For YB2 (P6/mmm), the mean nearest-neighbour distance should reach 2.203 Å, give or take 0.003 Å. The setting varied is the biaxial strain in the (0001) plane, and each run uses PBE in VASP. Runs are available only at the following settings: 0, +0.8, +1.6 and +2.4 %.

The first calculation is done at 0 % and comes out at 2.171 Å. At this point the value is too low. We know that stretching a crystal usually moves its atoms apart. Following that, the next choice is +1.6 %, and the result is 2.195 Å. From a straight line through the two latest results, the target should be reached at roughly +2.13 %. At +2.4 %, the nearest setting available, the result is 2.208 Å. The search ends without a match. Settings +1.6 % and +2.4 % are neighbours, and the target of 2.203 Å falls between their results, yet both miss the tolerance. The nearer one is +2.4 %, which gives 2.208 Å. Drawing a straight line between the two results puts 2.203 Å at roughly +2.09 %.